Searching over the pressure for a chosen lattice parameter a of FeCo2Ge (Heusler)

At what pressure does FeCo2Ge (Heusler) get a lattice parameter a of 5.6803 Å, within 0.0050 Å? Calculations with CHGNet 0.3.0 in the chgnet package answer that. The available runs are at 0, 2.5, 5, 7.5 and 10 GPa, and computing at any other setting was not possible.

I began at 0 GPa and got 5.7286 Å. The value so far is too high. Since pressure usually shortens the lattice parameters, the next setting to try is 2.5 GPa, which gave 5.7077 Å. Linearly, the last two runs point to about 5.8 GPa. I used 5 GPa, the nearest setting, and got 5.6795 Å. That matches 5.6803 Å within tolerance, so the search is done.

For reference, this table lists every run from the steps above, in order.

<table>
<tr><th>pressure (GPa)</th><th>a (Å)</th></tr>
<tr><td>0</td><td>5.7286</td></tr>
<tr><td>2.5</td><td>5.7077</td></tr>
<tr><td>5</td><td>5.6795</td></tr>
</table>